The task: find the biaxial strain in the (0001) plane at which SiC (wurtzite) has an in-plane stress of 5.008 GPa, to within 0.900 GPa. We compute with r2SCAN in the unnamed code. Only -1.5, -0.75, +0.75 and +1.5 % are available as settings for the runs.

The first run, at −0.75 %, gives −4.890 GPa. We know that more stretching needs more tensile stress. With the current value too low, this points to +1.5 %, which yields 8.887 GPa. Through the last two results, a straight line hits the target near +0.87 %. At +0.75 %, the nearest setting we can use, we get 4.589 GPa. We accept this result, since it falls within the tolerance around the target 5.008 GPa. The search ends after three runs.